The question here concerns Mn2SeSO8 (Amm2): for what biaxial strain in the (001) plane is its density equal to 3.816 g/cm³, within 0.009 g/cm³? I address it with r2SCAN, as implemented in VASP. Calculations are available only at the following settings: -1, 0, +1 and +2 %.

The run at -1 %, with which I began, gives 3.885 g/cm³. The value so far is too high. Since stretching a crystal usually lowers its density, I move to +1 %, which gives 3.800 g/cm³.

Since the target is bracketed by the runs at -1 % and +1 %, the next run was at 0 %, between the two. The result is 3.843 g/cm³. Since the results for 0 % and +1 % enclose the target of 3.816 g/cm³ and no setting lies between these two, the search cannot go further, although neither result is within the tolerance. A linear estimate puts the target at about +0.6 %. The best available setting is +1 %, with 3.800 g/cm³.